# Which pressure gives the wanted elastic constant C13 for AuSn (NiAs type)

Target: an elastic constant C13 of 70.1 GPa for AuSn (NiAs type), within 0.4 GPa. I vary the pressure and calculate with PBEsol, using VASP. I can only run the calculation at 0, 0.5, 1, 1.5 and 2 GPa.

Starting point 2 GPa. Result: 74.3 GPa. I started at one end of the available settings and the value was too high. Every remaining setting lies on one side. With 1 GPa the value is 70.1 GPa. This is close enough to 70.1 GPa. The search ends after two runs.